We look for a crystal among 9 crystals of space group P6_222 with a volume per atom of 12.59 Å³, to within 0.30 Å³. Each candidate is calculated separately, using PBEsol in ABINIT. To guide the choice, here is the mean atomic mass of every candidate, known before the search.

| candidate | mean atomic mass (u) |
|---|---|
| MoSi2 | 50.71 |
| TaSi2 | 79.04 |
| ZnSe | 72.18 |
| GeO2 | 34.88 |
| ZnS | 48.72 |
| ZnTe | 96.49 |
| CO2 | 14.67 |
| SiO2 | 20.03 |
| NbSi2 | 49.69 |

Earlier results for crystals of space group P6_222 show that those with a higher mean atomic mass mostly have a larger volume per atom. This guides which candidate to try next.

First up is GeO2, with a result of 16.40 Å³. The result is above the target. We move to a crystal with a lower mean atomic mass, CO2 at 14.67 u, and obtain 8.06 Å³. Drawing a straight line through the last two results, we expect the target near a mean atomic mass of 25.65 u. The closest remaining candidate is SiO2 at 20.03 u, which gives 13.76 Å³. The search ends here without a match. Judging from the results so far and the rule that guided the search, the crystal we want should have a mean atomic mass between 14.67 u and 20.03 u, but none of the untried candidates falls in that range. The closest result was that of SiO2, at 13.76 Å³.